# Adjusting the shear strain between [001] and [010] to obtain a chosen mean nearest-neighbour distance for GeO2 (Pbcn)

The aim is to find the shear strain between [001] and [010] at which the mean nearest-neighbour distance of GeO2 (Pbcn) reaches 1.863 Å, within 0.001 Å. Calculations with r2SCAN in the unnamed plane-wave code are used to answer this. Runs can be performed at 0, +1.8, +3.6 and +5.4 %, and at no settings in between.

At 0 %, the first calculation gives a value of 1.866 Å. The opening run sat at one end of the available settings, and the value it produced was too high. The remaining candidates all lie on one side, so +1.8 % comes next. Its result is 1.863 Å. Since this falls within the tolerance, the search is finished.